The question here is at which biaxial strain in the (010) plane the band gap of ZnBeTeSe (Pmm2) reaches 1.82 eV, within 0.02 eV. Calculations with r2SCAN in the unnamed plane-wave code answer it. Since the calculations can only be done at -3, -2, -1 and 0 %, the question really comes down to which of these settings gets closest.

I started at 0 %, which gives 1.93 eV. Starting at an extreme setting has a useful consequence here: the value was too high, so every remaining candidate lies on the same side. The next run used −2 % and returned 1.68 eV.

From the last two runs, a linear estimate gives about −0.9 %. Taking the nearest available setting, −1 %, the result is 1.82 eV. This is close enough to the target of 1.82 eV, and the search ends after three runs.